Which of 17 point defects in crystals that contain gallium has a defect formation energy of 1.394 eV, to within 0.300 eV? To find out, the defect formation energy is calculated for one candidate at a time with PBEsol in the unnamed code.

Previous calculations supply the maximum shift of a host atom of all the candidates, gathered in the table below.

| candidate | crystal structure | defect | max. shift of a host atom (Å) |
|---|---|---|---|
| Mg2Ga3Ru | R-3m | Mg vacancy, cell of 23 atoms | 0.12 |
| ZnAlGaSe4 | I-4 | Ga-on-Al antisite, cell of 35 atoms | 0.02 |
| GaInTe2 | – | In-on-Te antisite (next to 3 Ga), sheet, cell of 36 atoms | 0.19 |
| AlGaO3 | R32 | Al-on-Ga antisite, cell of 40 atoms | 0.06 |
| Ti6Al5Ga | C2/m | Al vacancy (site 1 of 3), cell of 35 atoms | 0.03 |
| Ga5Fe3Co8 | R-3m | Ga-on-Fe antisite (site 1 of 2), cell of 48 atoms | 0.02 |
| AlGaPN | Pmn2_1 | Al interstitial, cell of 33 atoms | 1.62 |
| AlGaIn4As6 | Cm | In vacancy (site 2 of 2), cell of 35 atoms | 0.45 |
| GaMo4S8 | F-43m | Ga-on-Mo antisite, cell of 26 atoms | 0.24 |
| Ga3InSb2As2 | Pmm2 | Ga vacancy (site 1 of 2), cell of 31 atoms | 0.67 |
| AlGa5As3P3 | Cm | As-on-P antisite (site 1 of 3), cell of 36 atoms | 0.07 |
| GaIn3N4 | R3m | In interstitial, cell of 33 atoms | 2.63 |
| GaInO3 | Cm | Cu interstitial, cell of 31 atoms | 1.74 |
| Ga7InAs8 | Cm | Ga vacancy (site 6 of 7), cell of 31 atoms | 0.31 |
| AlGa3P2N2 | P3m1 | Al-on-Ga antisite (site 1 of 3), +2.4% biaxial strain in the (0001) plane, cell of 32 atoms | 0.06 |
| TaGa2SbO8 | Cmmm | Ga vacancy, cell of 23 atoms | 0.67 |
| Ga2InAs3 | Cm | Ga-on-In antisite, +0.8% biaxial strain in the (10-10) plane, cell of 24 atoms | 0.14 |

Among point defects in crystals that contain gallium, a larger maximum shift of a host atom has usually gone hand in hand with a higher defect formation energy. That pattern steers the search.

The search opens with the Al-on-Ga antisite in AlGaO3, and the result is -2.919 eV. The last result is too low. Going to a larger maximum shift of a host atom means the Al interstitial in AlGaPN, with 1.62 Å, and its result is 2.348 eV. Since the value is above the target, a crystal with a smaller maximum shift of a host atom comes next. The Ga vacancy in Ga3InSb2As2, whose maximum shift of a host atom is 0.67 Å, yields 2.178 eV. That is too high, so the next candidate should have a smaller maximum shift of a host atom: the In vacancy in AlGaIn4As6, with 0.45 Å. It gives 3.339 eV. Here the rule of thumb fails: the value for the In vacancy in AlGaIn4As6 moves away from the target, so the maximum shift of a host atom cannot be all that matters. The search carries on. Since the value is above the target, a crystal with a smaller maximum shift of a host atom comes next. The As-on-P antisite in AlGa5As3P3, whose maximum shift of a host atom is 0.07 Å, yields 0.187 eV. Joining the last two results with a straight line gives a maximum shift of a host atom of about 0.22 Å for the target, and among the remaining crystals the Ga-on-Mo antisite in GaMo4S8 (0.24 Å) lies nearest. Its result is 1.359 eV. With that result, the search has found its crystal, after six runs.